The aim is to find the biaxial strain in the (10-10) plane at which MgZnO2 (P3m1) attains an in-plane stress of 3.211 GPa, to within 0.300 GPa. Calculations with PBE+D3 in SIESTA 5.4.2 provide the answer. Only the settings -2, -1, +1 and +2 % enter the calculations, so the answer must come from among them.

The first run, at −1 %, gives −1.525 GPa. The current result is too low, and more stretching needs more tensile stress. The next run therefore uses +1 % and yields 1.666 GPa.

From the last two runs, a linear estimate gives about +2.0 %. The nearest setting we can use is +2 %, which yields 3.006 GPa. With this result inside the tolerance, the search concludes.